Determination of the uniaxial strain along z that yields a target volume per atom in KTaO3 (cubic perovskite)

At which uniaxial strain along z does the volume per atom of KTaO3 (cubic perovskite) come to 12.20 Å³, within 0.02 Å³? This is determined from LDA calculations carried out in the unnamed plane-wave code. Only the settings -3, -2.4, -1.8, -1.2, -0.6 and 0 % are accessible to the calculations.

A first calculation at 0 % gives 12.34 Å³.

The current value is too high. It is known that stretching a crystal usually gives it more volume. The search therefore moves to −1.2 %, which yields 12.20 Å³.

The target, 12.20 Å³, is thus reached within the tolerance after two runs.